# Tuning the density of YCuSO (Pmm2) by pressure

I sought the pressure at which the density of YCuSO (Pmm2) comes to 5.307 g/cm³ with a tolerance of 0.040 g/cm³, running MACE-MPA-0 calculations in MACE at several settings. Calculations are available only at the following settings: 0, 5, 10, 15 and 20 GPa.

At 0 GPa, the starting point, the result is 4.832 g/cm³.

The search has so far produced a value that is too low. As pressure raises the density, the setting to try next is 10 GPa. Its result is 5.330 g/cm³.

That is close enough to 5.307 g/cm³, and the search is complete.

Interpolation between the calculated points places exactly 5.307 g/cm³ at approximately 9.54 GPa.